Objective: a mean nearest-neighbour distance of 2.0725 Å ± 0.0010 Å for Sr2HfTiO6 (Amm2), reached by adjusting the biaxial strain in the (001) plane. Method: PBEsol, run in the unnamed plane-wave code. The search is confined to -1.5, 0, +1.5 and +3 %, since runs are possible at these settings only.

The initial calculation is made at 0 % and returns 2.0624 Å. The result so far is too low, and stretching a crystal usually moves its atoms apart. On that basis the search continues with +1.5 %, which returns 2.0719 Å. This is within tolerance of the target, and the search ends.